### Crystals that contain zirconium: looking for a chosen volume per atom

The aim is to find, among 11 crystals that contain zirconium, one whose volume per atom is 14.080 Å³ to within 0.300 Å³. Each candidate is calculated in turn with rSCAN, using GPAW 26.7.0.

The following table gives the known mean atomic mass of each candidate.

```
candidate	structure	mean atomic mass (u)
ZrSe2	fluorite	83
Ba2ZrTiO6	P4mm	51
ZrOs	CsCl type	141
BaZrAl2O6	I-42m	38
ZrNiGe2	Pmn2_1	74
BaZrO3	cubic perovskite	55
Ba2ZrHfO6	P4/mmm	64
SrZrAl2O6	I-42m	33
ZrO2	P4_2/nmc	41
ZrRu	CsCl type	96
ZrGa5Co	P4/mmm	71
```

To pick the next candidate, it helps that in earlier results for crystals that contain zirconium, those with a higher mean atomic mass mostly had a larger volume per atom.

1. We start with ZrSe2, which gives a volume per atom of 23.672 Å³.
2. Being too high, this points towards a lower mean atomic mass. The candidate SrZrAl2O6, with a mean atomic mass of 33 u, gives 10.139 Å³.
3. Following a straight line through the two latest results, we aim for a mean atomic mass of about 48 u. That points to Ba2ZrTiO6 (51 u), which gives 13.927 Å³.

So this is the one, and no further candidates need checking.